The aim is to find the thickness of a film with (100) faces at which the density of states near the Fermi level of Hf3Si2 (P4/mbm) reaches 0.87 states/eV per atom, within 0.02 states/eV per atom. Calculations with LDA in VASP are used to answer this. All crystals were first relaxed with r2SCAN, and the calculations were then performed on the relaxed structures. Runs can be performed at 3.5, 7, 10.5 and 14 Å, and at no settings in between.

The search begins at 10.5 Å, with a result of 0.91 states/eV per atom. The first value lies above the target, but with only one point the direction is unclear. A second run at 3.5 Å gives 1.30 states/eV per atom. Turning back past the earlier setting, the next run at 14 Å yields 0.87 states/eV per atom, as the previous step moved away from the target. The result lies within the tolerance, and the search is complete after three runs.